## The band gap of crystals of space group P-31m: a search for a target value

Our question: which of 12 crystals of space group P-31m has a band gap of 1.01 eV, within 0.10 eV? We calculate the band gap for one candidate at a time, with WC in Quantum ESPRESSO 7.5. A note on structures. These were relaxed with PBEsol before the calculations here. Below is the known mean atomic mass of each candidate.

| candidate | mean atomic mass (u) |
|---|---|
| Zr4Al2CN | 55.6 |
| In2MoO6 | 46.8 |
| NiAs2O6 | 33.8 |
| CaLiAlF6 | 20.9 |
| PbAs2O6 | 50.3 |
| HgAs2O6 | 49.6 |
| CdAs2O6 | 39.8 |
| La2MoO6 | 52.2 |
| SrAs2O6 | 37.1 |
| Tl2MoO6 | 66.7 |
| Nb6CN2 | 66.4 |
| NiSb2O6 | 44.2 |

Here a rule from crystals of space group P-31m helps. As the mean atomic mass goes up, the band gap mostly goes down in these crystals. We choose accordingly.

The first candidate is La2MoO6. Its band gap comes out at 1.74 eV.

Too high, so the next pick has a higher mean atomic mass. That is Tl2MoO6, at 66.7 u, and it comes out at 1.00 eV.

So this is the crystal that matches the target of 1.01 eV. The search ends.